### Searching among crystals of three elements for a given formation energy

The aim is to identify, among 10 crystals of three elements, one with a formation energy of −2.90 eV/atom within 0.08 eV/atom, and to this end the candidates are calculated one at a time with SevenNet-0 in SevenNet 0.13.0. Previous calculations supply the mean nearest-neighbour distance of all candidates considered here, which are listed in the following table.

\begin{tabular}{lrr}
\hline
candidate & structure & mean nearest-neighbour distance (Å) \\
\hline
Pb3SeS2 & P-3m1 & 3.0271 \\
ZnNiTe2 & R3m & 2.5262 \\
Sc4HgPb & P-6m2 & 2.9929 \\
BiPO4 & P2\_1/c & 1.6937 \\
YSc2N3 & C2/m & 2.2820 \\
Ta6CN2 & P312 & 2.1705 \\
Al4Co3Ru & P4/mmm & 2.4928 \\
GaBP2 & P-4m2 & 2.1000 \\
LiYO2 & P2\_1/c & 2.0124 \\
LiTaO2 & P6\_3/mmc & 2.1433 \\
\hline
\end{tabular}

Previous results for crystals of three elements suggest a common trend: where the mean nearest-neighbour distance is larger, the formation energy is mostly higher as well, and the search draws on this.

The first crystal calculated is LiTaO2, which gives −2.33 eV/atom.

The result lies above the target, so the next candidate should have a smaller mean nearest-neighbour distance. This is LiYO2, whose mean nearest-neighbour distance is 2.0124 Å, and it yields −2.94 eV/atom.

This crystal is therefore the one that was sought, and the search ends here.